# Target minimum direct gap: a search among crystals of space group P-3m1

Search over 11 crystals of space group P-3m1. Target minimum direct gap: 1.070 eV within 0.080 eV. Each candidate is a separate SCAN calculation in GPAW. The crystal structures were relaxed beforehand with PBEsol. The table lists the mean atomic mass of all candidates, known beforehand.

| candidate | mean atomic mass (u) |
|---|---|
| K2PdC2 | 42 |
| Mg3Sb2 | 63 |
| Li2ScInO4 | 30 |
| Li2CuI3 | 76 |
| Li2CuCl3 | 31 |
| Na2ScInO4 | 34 |
| Pb3SeS2 | 127 |
| Cs2PdC2 | 79 |
| Al2InN3 | 35 |
| Rb2PdC2 | 60 |
| MgPb2SeS2 | 97 |

Guide for this search: among crystals of space group P-3m1, those with a higher mean atomic mass mostly have a smaller minimum direct gap. This comes from earlier results.

Candidate 1 is K2PdC2. The calculated minimum direct gap is 1.494 eV.

Too high. So the next pick has a higher mean atomic mass. Rb2PdC2, with 60 u, gives 1.648 eV.

Unexpected: Rb2PdC2 ends up further from the target. The mean atomic mass is not the whole story. The search continues. We continue with Cs2PdC2, whose mean atomic mass is higher at 79 u, because the last result is too high. This yields 1.869 eV.

Cs2PdC2 went the wrong way. So the mean atomic mass alone does not decide the result. The search continues. To lower the result, a candidate with a higher mean atomic mass is needed. MgPb2SeS2, at 97 u, gives 1.093 eV.

The target was 1.070 eV. This crystal meets it. No further candidates are needed.